We determine the share of C replaced by N at which the maximum gap near the Fermi level of SiC (zinc blende) reaches 0.738 eV within 0.030 eV, using PBEsol+D3(BJ) calculations in GPAW. Geometries were taken from a preceding PBEsol relaxation. Calculations are available only at the following settings: 0, 3.7, 6.25 and 12.5 %.

An initial run at 0 % gives 1.236 eV.

An extreme setting was tried first. Its result was too high, which leaves only the settings on one side of it. Of these, 6.25 % is run next and gives 1.073 eV.

Proceeding in the same direction to 12.5 % gives 0.725 eV.

As this is within tolerance of the target value, no further runs are needed.